Using PBEsol in VASP, we look for the biaxial strain in the (001) plane at which VW2 (Fmmm) has a Fermi velocity of 6.27 ×10⁵ m/s, give or take 0.02 ×10⁵ m/s. The workflow supports runs at -1.6, -0.8, 0, +0.8 and +1.6 % and at no other settings.

We start at 0 %, which gives 6.39 ×10⁵ m/s.

That is too high, and one run does not tell us which way to go, so we try a second run at -1.6 %. It gives 6.62 ×10⁵ m/s.

A linear estimate based on the last two runs gives about +0.83 %. The closest available choice is +0.8 %, which yields 6.30 ×10⁵ m/s.

We are getting closer but have not reached the target yet, so we continue to +1.6 %, which gives 6.26 ×10⁵ m/s.

With that, the result is within the tolerance and the search is done.